Here we're looking for the pressure that gives Co2CuBiO4 (C2/m) a lattice parameter c of 4.7380 Å, within 0.0090 Å. The calculations are done with PBEsol in the unnamed code. Keep in mind that the choices are 0, 5, 10, 15 and 20 GPa. We can't do a run at any other setting.

Starting at 20 GPa, we get 4.6592 Å. So far the result is too low. The physics helps here: pressure usually shortens the lattice parameters. Following that, we pick 10 GPa, which comes out at 4.7424 Å.

That's within the tolerance of the target, so we can stop here. Interpolated between the runs, the setting for exactly 4.7380 Å would be around 10.53 GPa.